Share of Ca replaced by Sr as a means of setting the volume per atom of Ca4LiGaAs4 (Cm)

At which share of Ca replaced by Sr does the volume per atom of Ca4LiGaAs4 (Cm) come to 24.5 Å³, to within 0.2 Å³? Calculations with PBE in the unnamed code are used to answer this. Calculations are available only at the following settings: 0, 25, 50, 75 and 100 %.

Starting at 100 %, the value obtained is 28.2 Å³. At the extreme setting used first, the value was too high. This leaves only the settings on one side to be tried. The run at 50 % gives 26.4 Å³. Although the last step brought the value closer to the target, it was insufficient, and a run at 25 %, further along, follows. It yields 25.3 Å³. Linear estimation from the two latest results suggests a setting of about 7 %. The nearest one available, 0 %, returns 24.5 Å³. This value meets the target of 24.5 Å³ within the tolerance, which concludes the search.

Each of the preceding runs appears below, listed in the order of calculation.

```
share replaced (%),volume per atom (Å³)
100,28.2
50,26.4
25,25.3
0,24.5
```